## Dependence of the minimum direct gap of Mg2Zn2SeS3 (P3m1) on thickness of a film with (11-20) faces

Problem: find the thickness of a film with (11-20) faces at which the minimum direct gap of Mg2Zn2SeS3 (P3m1) reaches 3.009 eV within 0.030 eV. The minimum direct gap is calculated with r2SCAN in VASP. Runs can be performed at 3.9, 5.9, 7.9 and 9.9 Å, and at no other setting.

A first calculation at 5.9 Å returns 3.179 eV. The value is above the target. To find which way the setting must move, a second run is made at 9.9 Å, which gives 3.026 eV. This meets the target: at 9.9 Å the value is 3.026 eV.